The search looks among 11 crystals of space group P3m1 for one with a maximum zone-centre phonon frequency without LO shift of 479.80 cm⁻¹, within 20.00 cm⁻¹. Candidates are calculated one by one with PBEsol in SIESTA. The table lists the mean nearest-neighbour distance of each candidate from earlier calculations.

| candidate | mean nearest-neighbour distance (Å) |
|---|---|
| MgZn2HgO4 | 1.9880 |
| GaIn3AsN3 | 2.2048 |
| Zn3Te2Se | 2.5251 |
| HgPbSeS | 2.6935 |
| MgSnPbS3 | 2.7870 |
| MgHgO2 | 2.0335 |
| Hg4TeS3 | 2.5897 |
| AlGaSbP | 2.4615 |
| VGe2B | 2.2241 |
| Cd3Te2Se | 2.7077 |
| Hg3Te2Se | 2.7095 |

Earlier data on crystals of space group P3m1 show that the maximum zone-centre phonon frequency without LO shift is mostly lower where the mean nearest-neighbour distance is larger. This holds for crystals of space group P3m1 and directs the search. The search starts with Zn3Te2Se, which gives 238.40 cm⁻¹. This is too low, so a crystal with a smaller mean nearest-neighbour distance is next: MgHgO2, at 2.0335 Å. It gives 581.36 cm⁻¹. Linear estimation places the target at a mean nearest-neighbour distance near 2.1791 Å. Among the candidates left, GaIn3AsN3 lies nearest, at 2.2048 Å, and its result is 525.94 cm⁻¹. The result exceeds the target. VGe2B, whose mean nearest-neighbour distance is larger at 2.2241 Å, follows and gives 485.18 cm⁻¹. The crystal matches the target of 479.80 cm⁻¹. The search ends after four runs.